The aim was to find the thickness of a film with (10-10) faces at which the work function of Al6Cu2Ru (P-3m1) reached 4.384 eV, within 0.020 eV. This was done with PBE calculations in GPAW. Only the settings 3.5, 7.1, 10.6 and 14.1 Å were available for the runs.

The first run, at 7.1 Å, gave 4.281 eV. The value was too low. Since one run alone did not show which way to go, a second run followed at 3.5 Å, giving 4.070 eV. Reversing the direction of the last step, a run at 14.1 Å gave 4.437 eV. Since the target fell between the values at 7.1 Å and 14.1 Å, 10.6 Å was chosen next. It gave 4.381 eV. This met the target within the tolerance, which concluded the search.